Here we ask which of 13 crystals of space group P-3m1 comes within 0.2 g/cm³ of a density of 8.3 g/cm³. Calculations with PBE+D3(BJ) in GPAW are run for one candidate after another. The following table gives the known mean atomic mass for every candidate.

| candidate | mean atomic mass (u) |
|---|---|
| WAsBr | 113 |
| TaAsBr | 112 |
| Hf3Nb2Te10 | 133 |
| Ti3TaTe8 | 112 |
| ZrSnSe4 | 88 |
| ZrTiSe4 | 76 |
| Nb2Se3S | 76 |
| WSnS4 | 72 |
| Mo2SeS3 | 61 |
| ZrSnO4 | 46 |
| Hg2Sb2Te5 | 143 |
| AlBN2 | 16 |
| ZrSnS4 | 56 |

For crystals of space group P-3m1, earlier results point to a simple trend: the mean atomic mass and the density tend to rise together, so a higher mean atomic mass mostly means a higher density. That trend guides our choice.

The search opens with ZrSnSe4, whose calculated density is 5.9 g/cm³.

That is too low, so next we take a crystal with a higher mean atomic mass: Hf3Nb2Te10, whose mean atomic mass is 133 u. It gives 8.3 g/cm³.

With that, this crystal meets the target of 8.3 g/cm³, and no further candidates need checking.